## Finding the strain along [11-20] under uniaxial stress that gives AlN (wurtzite) its target volume per atom

This memo tracks a search: for AlN (wurtzite), what strain along [11-20] under uniaxial stress brings the volume per atom to 10.684 Å³ within 0.008 Å³? Each run uses PBE in VASP. Keep in mind that the calculations can only be done at -1, 0, +1 and +2 %.

Our first run is at +2 %. It comes out at 10.736 Å³. So far the result is too high. We know that stretching a crystal usually gives it more volume, so that points to 0 % as the next setting. It gives 10.631 Å³.

From the last two runs, a linear estimate lands at about +1.0 %. The closest setting we can use is +1 %. Result: 10.684 Å³. The search ends here, since this is within the tolerance. Total: three runs.